For AlGa4As5 (I-4), the biaxial strain in the (001) plane is sought at which the minimum direct gap comes to 0.59 eV, with a tolerance of 0.01 eV. Each run is a PBEsol calculation in CP2K. Calculations are available only at -2.4, -1.6, -0.8 and 0 %.

The search starts at 0 %, where the result is 0.50 eV.

A value that is too low at the extreme setting of the range leaves only one direction open. The search continued with -0.8 % and obtained 0.53 eV.

A straight line through the previous two results crosses the target at about -2.40 %. Taking the nearest available setting, -2.4 %, yields 0.59 eV.

This lies within the tolerance, and the search ends after three runs.

The table below lists all runs described above in the order in which they were carried out.

\begin{tabular}{lr}
\hline
strain (\%) & minimum direct gap (eV) \\
\hline
0 & 0.50 \\
-0.8 & 0.53 \\
-2.4 & 0.59 \\
\hline
\end{tabular}